Change in volume per atom of Mg (hcp) as a function of pressure

For Mg (hcp), which pressure gives a change in volume per atom of -8.76 % within 0.50 %? Calculations with PBE in VASP 6.6.1 decide. The admissible settings are 2, 4, 6 and 8 GPa, and no others.

The first run is at 8 GPa and gives -14.73 %. The starting setting was at one end of the range, and it fell short. Hence only settings on the opposite side are left, and 6 GPa is tried next, giving -11.96 %.

A straight line through the last two runs reaches the target at about 3.7 GPa. The nearest available setting is 4 GPa, which gives -8.72 %. This is close enough to the target, and the search ends here after three runs.